The question here concerns SiO2 (C2): what biaxial strain in the (001) plane brings its in-plane stress to 1.108 GPa, give or take 0.200 GPa? Calculations with PET-OMAD-S, carried out in UPET, provide the answer. The settings available for the runs are limited to -2, -1, +1 and +2 %.

We begin at +2 %, where the calculation yields 2.259 GPa.

The result up to this point is too high. It is known that more stretching needs more tensile stress, so the setting has to be shifted accordingly, and with +1 % the calculation gives 1.106 GPa.

The target is met at +1 %, where the result is 1.106 GPa. This took two runs.